This section describes a search among 14 crystals of space group I-4 for a minimum optical phonon frequency of 57.95 cm⁻¹, within a tolerance of 2.00 cm⁻¹. Each candidate was calculated in turn with HSE06 as implemented in the unnamed code. The table below gives the mean nearest-neighbour distance for each candidate, as obtained in earlier calculations.

| candidate | mean nearest-neighbour distance (Å) |
|---|---|
| MgAg2GeSe4 | 2.4745 |
| LiCdAgSiS4 | 2.2774 |
| GeSnS4 | 2.2515 |
| LiAgB2Te4 | 2.4027 |
| Be2GeSnAs4 | 2.3242 |
| AlGaCu2Se4 | 2.4166 |
| LiAl2AgTe4 | 2.6661 |
| InAgGeSe4 | 2.4531 |
| ZnCdSi2As4 | 2.4120 |
| BeCdSi2As4 | 2.3559 |
| ZnAg2SnS4 | 2.4175 |
| LiAgB2S4 | 2.0766 |
| LiAl2AgSe4 | 2.4518 |
| AlGaCu2S4 | 2.2842 |

Among crystals of space group I-4, a larger mean nearest-neighbour distance mostly goes with a lower minimum optical phonon frequency, according to earlier results. This guides which candidate to try next.

The search begins with ZnAg2SnS4. Its minimum optical phonon frequency is 38.80 cm⁻¹.

The value lies below the target. A crystal with a smaller mean nearest-neighbour distance is therefore next: LiCdAgSiS4, whose mean nearest-neighbour distance is 2.2774 Å. It gives 51.65 cm⁻¹.

The linear estimate based on the last two results is a mean nearest-neighbour distance of about 2.2087 Å. We therefore calculated GeSnS4, whose mean nearest-neighbour distance of 2.2515 Å is the closest among those left, and obtained 83.74 cm⁻¹.

The search did not yield a suitable crystal for the target of 57.95 cm⁻¹. Based on the values obtained and the rule used to choose candidates, such a crystal should have a mean nearest-neighbour distance between 2.2515 Å and 2.2774 Å. There is no untried candidate in this range. The nearest value was that of LiCdAgSiS4, 51.65 cm⁻¹.